# Finding the pressure that gives InBSbAs (Pmm2) a desired density of states near the Fermi level

For InBSbAs (Pmm2), the pressure is sought at which its density of states near the Fermi level comes to 0.329 states/eV per atom, within 0.004 states/eV per atom, by means of PBEsol calculations performed with GPAW. Structural relaxation had been performed earlier with r2SCAN, and the resulting crystal structures were used as they were. Calculations are available only at 0, 1.5, 3 and 4.5 GPa, so the answer can be given only in terms of these settings.

A first calculation at 0 GPa gives a value of 0.408 states/eV per atom. The opening run used a setting at the limit of the range, and its value turned out to be too high. This left only one side of the range open, so the search moved on to 3 GPa, where the value was 0.343 states/eV per atom. The last step went in the right direction but not far enough, so the next run is made further on, at 4.5 GPa, giving 0.326 states/eV per atom. This falls within the tolerance around the target of 0.329 states/eV per atom, so the search closes after three runs. By interpolation between the runs, a value of exactly 0.329 states/eV per atom corresponds to a setting of about 4.24 GPa.